## Search for a target transverse speed of sound among crystals of space group I-42m

This search aims to identify, among 12 crystals of space group I-42m, one whose transverse speed of sound equals 1.50 km/s within 0.07 km/s. The transverse speed of sound of each candidate is computed individually with PBEsol in the unnamed code. The following table gives, for each candidate, the volume per atom taken from earlier calculations.

| candidate | volume per atom (Å³) |
|---|---|
| Zr3GeO8 | 10.862 |
| AlAgHg2Se4 | 26.375 |
| Mg2AlAgSe4 | 25.091 |
| KNa2AsO4 | 14.988 |
| Al4SbAsP2 | 22.986 |
| Mg2GaAgTe4 | 31.569 |
| CdAg2GeTe4 | 31.221 |
| Sc2CuAgS4 | 21.590 |
| Be2InCuS4 | 17.245 |
| Ba6AlGaO10 | 16.533 |
| ZnGa2SiAs4 | 21.965 |
| GaCd2AgS4 | 22.792 |

In earlier results for crystals of space group I-42m, the volumes per atom and transverse speeds of sound mostly move in opposite directions: a larger volume per atom goes with a lower transverse speed of sound. The search draws on this.

The first candidate is Mg2AlAgSe4, with a calculated transverse speed of sound of 1.98 km/s. The result lies above the target. Moving to a larger volume per atom, the next candidate is CdAg2GeTe4 (31.221 Å³), which gives 1.53 km/s. This lies within the tolerance, and the crystal is accordingly the one being looked for.